The question here is which of 8 crystals of space group P6_3/mmc has a maximum atomic spin moment of 6.82 μB, within 0.20 μB. We calculate the maximum atomic spin moment for one candidate at a time with PBE+U in VASP. The table below lists the volume per atom for each candidate, as found in earlier calculations.

\begin{tabular}{lr}
\hline
candidate & volume per atom (Å³) \\
\hline
Cs2RbCo3F9 & 16.07 \\
Rb3Mn2CoF9 & 16.11 \\
Ba3V2IrO9 & 13.38 \\
Gd3AlCu8 & 16.87 \\
EuIr9P5 & 16.60 \\
Gd10Al3Ru & 28.24 \\
Ba3LuV2O9 & 14.12 \\
Cs2KCo3F9 & 15.89 \\
\hline
\end{tabular}

For crystals of space group P6_3/mmc, earlier results suggest that the volume per atom and the maximum atomic spin moment tend to rise together: a larger volume per atom mostly means a larger maximum atomic spin moment. That guides which candidate to try.

We start with Gd10Al3Ru, which gives 7.09 μB. Too high, so the next candidate should have a smaller volume per atom. We take Gd3AlCu8 (16.87 Å³) and get 7.00 μB. The result falls inside the tolerance, so this crystal is the one we were after.